We want the volume per atom of Ga2PN (P-4m2) to come to 15.267 Å³, within 0.010 Å³, and ask which strain along [100] under uniaxial stress achieves this. The answer comes from PET-MAD-S 1.6 calculations in UPET 0.3.1. Only the settings -3.6, -2.4, -1.2 and 0 % are open to calculation, and no values in between can be tried.

Our first calculation is made at 0 %. It gives 15.464 Å³. So far the value is too high. Physics gives a clear hint here: stretching a crystal usually gives it more volume. Following that hint, we move to −1.2 % and obtain 15.366 Å³. The last two points, joined by a straight line, reach the target at about −2.4 %. At −2.4 %, the nearest setting, the result is 15.273 Å³. That is close enough to the target of 15.267 Å³, so we stop.